## Candidates from films with (11-20) faces with a target electron affinity

Candidates: 12 films with (11-20) faces. Target: an electron affinity of 4.1 eV, within 0.1 eV. Method r2SCAN, code unnamed, one candidate per run. Structure relaxation was done separately, with LDA, before these calculations. The band gap of each candidate is known from previous calculations:

```
candidate           crystal structure             film  band gap (eV)
In2S3(11-20)                      R-3            6.5 Å            2.2
MgSnTeS(11-20)                    R3m           18.3 Å            0.6
Ga5AsP2N2(11-20)                  R3m            5.4 Å            1.0
Hg2AsI(11-20)                     R3m            8.9 Å            1.5
Zr2SN2(11-20)                P6_3/mmc            3.6 Å            1.3
Si3Ge3Sn2C2(11-20)                R3m            3.7 Å            0.3
In4As3N(11-20)                    R3m            4.1 Å            1.9
MgSiO3(11-20)                     R-3            7.1 Å            4.3
MgSnN2(11-20)                     R3m            6.7 Å            0.7
SiGe3(11-20)                      R3m  5.9 Å, H-capped            1.7
Ga2AsP(11-20)                     R3m            5.8 Å            0.4
Al2InBSb4(11-20)                  R3m            8.4 Å            0.7
```

Among films with (11-20) faces, a larger band gap mostly goes with a smaller electron affinity, according to earlier results. The search uses this.

For In4As3N(11-20), the first candidate, the electron affinity comes out as 3.6 eV. The result falls short of the target. Next is a crystal with a smaller band gap, Ga5AsP2N2(11-20) (1.0 eV), which gives 4.4 eV. A linear estimate from the last two results gives a band gap of about 1.3 eV. The closest remaining candidate is Zr2SN2(11-20) (1.3 eV), which yields 4.1 eV. This is the crystal that was looked for, after three runs.